## A search among crystals of space group C2/m for a given minimum direct gap

This search looks among 15 crystals of space group C2/m for one with a minimum direct gap of 0.900 eV, within 0.100 eV. Candidates are calculated one by one with LDA in FLEUR. These calculations start from structures relaxed with a different method, PBE.

The candidates and their known mean atomic masses are listed below.

```
candidate  mean atomic mass (u)
Ca4SeCI2                   63.1
Sc4AlInN6                  33.8
HfTi3O8                    37.5
YInN2                      57.9
Ba2LaTaO6                  69.1
Mg5ZnO6                    23.6
Al2O3                      20.4
TlBiSeS                   131.1
Ga2O3                      37.5
TlBiTeSe                  155.0
Sc3Al2N5                   25.9
TlBiSeO                   127.1
ScBiN2                     70.5
TiSi3O8                    21.7
ScInN2                     46.9
```

Earlier results for crystals of space group C2/m show a trend. Those with a higher mean atomic mass mostly have a smaller minimum direct gap. We use this to guide the choice.

The search begins with TlBiSeO. Its minimum direct gap is 0.430 eV.

This is too low, so the next candidate has a lower mean atomic mass: ScBiN2, with 70.5 u. It gives 0.890 eV.

The value fits the target within the tolerance. The search ends after two runs.